The task is to find, among 10 crystals of space group Pmc2_1 that contain copper, a crystal with a formation energy of -0.335 eV/atom. The tolerance is 0.040 eV/atom. The calculations use PBEsol in VASP, one candidate at a time. The table below gives the volume per atom for each candidate. These values come from earlier calculations.

| candidate | volume per atom (Å³) |
|---|---|
| CoCuSiGe | 12.858 |
| CoCuSi2 | 12.182 |
| MgCuO2 | 11.605 |
| CdCuO2 | 12.743 |
| Al2CoCu | 12.326 |
| CuAgAs2S2 | 20.724 |
| CuAgP2Se2 | 20.534 |
| GaCoCuSb | 15.143 |
| CdCuGeO4 | 10.955 |
| Cu3PS4 | 17.355 |

We use a rule from earlier results for crystals of space group Pmc2_1 that contain copper. In these crystals, the formation energy mostly rises with the volume per atom. So a larger volume per atom points to a higher formation energy.

1. First, GaCoCuSb is calculated. Its formation energy is -0.074 eV/atom.
2. Since the result is too high, the next candidate has a smaller volume per atom. It is CoCuSiGe, whose volume per atom is 12.858 Å³. The calculation gives -0.205 eV/atom.
3. This is above the target. A smaller volume per atom should help. CoCuSi2 has a volume per atom of 12.182 Å³, and its result is -0.330 eV/atom.

The value meets the target of -0.335 eV/atom. The search ends with this crystal.